A target minimum direct gap among crystals of four elements

Which of these 11 crystals of four elements reaches a minimum direct gap of 0.879 eV, within 0.100 eV? We find out by running r2SCAN+D3(BJ) in the unnamed plane-wave code on one candidate after another. The table lists the volume per atom of each candidate, as known from earlier calculations.

```
candidate	structure	volume per atom (Å³)
ScAl2InN4	P3m1	12.53
KSn2BiO6	C2/m	17.83
LaYAl2O6	I-42m	10.41
Al3GaIn4Se12	R3	22.76
Al5AsP3N	Imm2	18.16
In8TeSe6S	Cm	30.02
BaPIO2	Cmcm	22.62
Sr3LiTaO6	R-3c	13.94
ZrSn2SeS5	P3m1	23.43
WMoTe2Se2	P3m1	22.89
Ba2YSbO6	Fm-3m	14.86
```

Earlier results for crystals of four elements show that those with a larger volume per atom mostly have a smaller minimum direct gap. We use this to guide the choice.

The first candidate, ScAl2InN4, comes out at 1.985 eV. Too high, so we move to a larger volume per atom and try KSn2BiO6 (17.83 Å³), which gives 2.506 eV. For KSn2BiO6, the value went the wrong way despite the rule of thumb. Clearly the volume per atom does not decide everything, and the search continues. Since the result is above the target, we pick ZrSn2SeS5, with a larger volume per atom of 23.43 Å³. Result: 1.504 eV. That is too high, so next we take a crystal with a larger volume per atom: In8TeSe6S, whose volume per atom is 30.02 Å³. It gives 0.834 eV. That does it: In8TeSe6S gives 0.834 eV, within tolerance, after four runs.